At which pressure does the density of Rb2SeI3Cl3 (R3m) reach 4.943 g/cm³, within 0.050 g/cm³? We answer this with PBEsol calculations in VASP 6.6.1. Settings available for runs: 0, 2, 4 and 6 GPa. Intermediate values are not covered.

A first run at 0 GPa yields 3.879 g/cm³. Pressure raises the density. With the value so far too low, the search continues at 4 GPa, which yields 4.704 g/cm³. A straight line through the two latest runs hits the target near 5.2 GPa, so the next run is at 6 GPa. It gives 4.947 g/cm³. This meets the target of 4.943 g/cm³ within tolerance, and the search ends after three runs in total.

The following table gives every run from this page in the order it was made.

```
pressure (GPa)  density (g/cm³)
0                         3.879
4                         4.704
6                         4.947
```